We look for the biaxial strain in the (001) plane that gives BaCu2Se2 (I4/mmm) a mean nearest-neighbour distance of 2.6999 Å, within 0.0006 Å, using PBE calculations in GPAW 26.7.0. You may choose from -1.5, -1, -0.5 and 0 %, and no other settings are possible.

We start at 0 % and obtain 2.7078 Å. So far the result is too high, and it is known that stretching a crystal usually moves its atoms apart. The search therefore continues with −1 % and obtains 2.7002 Å. This result lies within the tolerance, and the search ends here.